Calculations with LDA in VASP are used to find the pressure that gives HfTiO4 (P-4m2) a change in volume per atom of −4.929 %, with a tolerance of 0.200 %. Runs are available at 3, 6, 9 and 12 GPa and at no intermediate or further settings.

The first calculation is done at 3 GPa and gives −1.376 %. The first run used a setting at one end of the available range, and the result was too high. Only settings on one side are therefore left, and 6 GPa was run next. It gave −2.629 %. From the last two runs, a linear estimate gives roughly 11.5 GPa. The next run is therefore at 12 GPa, the nearest possible setting, and gives −4.842 %. This is within the tolerance, so the search ends after three runs.